This search addresses the strain along [010] under uniaxial stress at which TaMnGe4 (C2/m) attains a mean nearest-neighbour distance of 2.669 Å (tolerance 0.001 Å), using UPET 0.3.1 at the PET-OMat-S level. Calculations were restricted to -1.2, 0, +1.2 and +2.4 %.

The search is started at 0 %, where 2.658 Å is obtained. +1.2 % was tried next, because the value so far was too low and stretching a crystal usually moves its atoms apart. It gave 2.664 Å. A straight line through the last two runs reaches the target at about +2.2 %. The nearest available setting, +2.4 %, gives 2.669 Å. The tolerance is therefore satisfied, and the search was completed after three runs.